For Fe3Ni5 (Pmm2), we look for the biaxial strain in the (001) plane giving a volume per atom of 11.43 Å³, accepting results within 0.01 Å³. The calculations use MEAM in LAMMPS 22 Jul 2025. Runs are possible at -1, -0.5, 0, +0.5 and +1 % and at no other setting.

We start at +1 %, which gives 11.49 Å³. At this point the result is too high. It is known that stretching a crystal usually gives it more volume, so the search moves to 0 %, obtaining 11.37 Å³. Drawing a straight line through the two most recent points suggests about +0.50 %. The closest setting that can be used is +0.5 %, yielding 11.43 Å³. This meets the target of 11.43 Å³ within the tolerance, which concludes the search.